The candidates are 9 crystals of four elements. The goal is an effective hole mass of 0.124 mₑ, within 0.020 mₑ. We calculate the effective hole mass of one candidate after another, with SG4 in VASP 6.6.1. We already have the band gap of each candidate from earlier calculations. They are listed below.

```
candidate,structure,band gap (eV)
MgZnCd2Te4,Amm2,1.0
MgGeSbAs,P-4,0.4
Y3BiSe2O4,Amm2,1.7
Zn2GaAgTe4,I-42m,0.8
MgZnCd2O4,Amm2,0.4
Ga2TeSeS,Cc,1.7
Al4GaAs3P2,I-4m2,1.3
NaAl2AgTe4,I-4,1.5
ThZrTiO6,Cm,3.3
```

The rule for crystals of four elements is simple. A larger band gap mostly comes with a larger effective hole mass. So band gap guides the search. First candidate: Y3BiSe2O4. Result: 0.606 mₑ. This is too high, so we need a smaller band gap. Zn2GaAgTe4 has 0.8 eV. Its result is 0.176 mₑ. That is too high. So a crystal with a smaller band gap is next: MgGeSbAs, with 0.4 eV. It gives 0.134 mₑ. This crystal matches the target. The search ends.